This part of the report searches for the pressure that gives CuBSe2 (I-42d) a band gap of 1.562 eV, within 0.010 eV, based on calculations with PBEsol in SIESTA. All calculations were done on structures that had previously been relaxed with HSE06. Only the settings 0, 3, 6 and 12 GPa were available for the runs.

The first run, at 0 GPa, gives 1.673 eV. Run one used an end setting and came out too high. That leaves settings on one side only. Next is 6 GPa, which gives 1.560 eV. This value is sufficiently close to the target, and so no further runs were needed. If one interpolates between the runs, the value of exactly 1.562 eV would lie at about 5.89 GPa.